# Locating a desired band gap among crystals that contain silicon

Which of 11 crystals that contain silicon comes to a band gap of 1.762 eV, within 0.200 eV? Calculations with B3LYP in VASP, made one candidate at a time, answer this. All structures had first been relaxed using r2SCAN. Below, each candidate is listed with its mean atomic mass, which is already known.

| candidate | mean atomic mass (u) |
|---|---|
| Zn2SiGeN4 (Pc) | 36 |
| SiGeO4 (P2_1) | 27 |
| TiSiO4 (Cc) | 23 |
| Mg2Si (antifluorite) | 26 |
| Cd2SiGeAs4 (I-4) | 78 |
| Si3GeC4 (P-43m) | 26 |
| Zn2SiGeAs4 (Pc) | 66 |
| Si2Sn3 (Cm) | 82 |
| TiSiC2 (Pmc2_1) | 25 |
| TiSi3O8 (Pmmm) | 22 |
| SiO2 (P6_222) | 20 |

Earlier results show a tendency among crystals that contain silicon: a higher mean atomic mass mostly goes with a smaller band gap. This served as a guide for the choice.

1. I began with SiGeO4, which gave 6.661 eV.
2. As the result was above the target, the next candidate needed a higher mean atomic mass. Cd2SiGeAs4, with 78 u, gave 1.125 eV.
3. From the last two results, a linear estimate pointed to a mean atomic mass of about 72 u. Among the remaining candidates, Zn2SiGeAs4 was closest, with 66 u, and its result was 1.814 eV.

This crystal is the one that was sought, and the search ended after three runs.